Our goal is a crystal with a band gap of 1.25 eV, within 0.08 eV, chosen from 8 crystals of space group R3m. The calculations use PBE0@PBE in GPAW 26.7.0, and we run them for one candidate at a time. These calculations did not relax the structures themselves. The structures had already been relaxed with PBE+D3(BJ).

Before we start, it helps to look at the known mean atomic mass of each candidate, listed below.

\begin{tabular}{lr}
\hline
candidate & mean atomic mass (u) \\
\hline
LiPNF & 17.7 \\
LiBiNF & 62.2 \\
ZnSnSe2 & 85.5 \\
LiSbNF & 40.4 \\
InTe & 121.2 \\
LiAsNF & 28.7 \\
In2PI & 96.9 \\
GaBP2 & 35.6 \\
\hline
\end{tabular}

Let us use what is already known about crystals of space group R3m. For these crystals, earlier results show that a higher mean atomic mass mostly comes with a smaller band gap, and this helps us decide which candidate to try.

We start with LiPNF, whose band gap comes out as 3.12 eV. Since the value exceeds the target, the next candidate should have a higher mean atomic mass. The calculation for In2PI, whose mean atomic mass is 96.9 u, gives 2.01 eV. To bring the value down, a crystal with a higher mean atomic mass is needed. InTe, with a mean atomic mass of 121.2 u, gives 1.17 eV. Because this result is within the tolerance, this crystal is the one we were looking for.